We run VASP 6.6.1 with PBEsol on MgZnO2 (Pmn2_1) and change the thickness of a film with (100) faces until the minimum direct gap lands on 2.242 eV, within 0.005 eV. The runs are limited to 4.9, 6.5, 8.2 and 9.8 Å, and nothing in between.

The first run, at 4.9 Å, gives 2.256 eV. Starting at an end of the range, we get a value that is too high. That leaves one direction to search in. 6.5 Å comes next and gives 2.243 eV. With 2.243 eV at 6.5 Å, we meet the target of 2.242 eV and stop.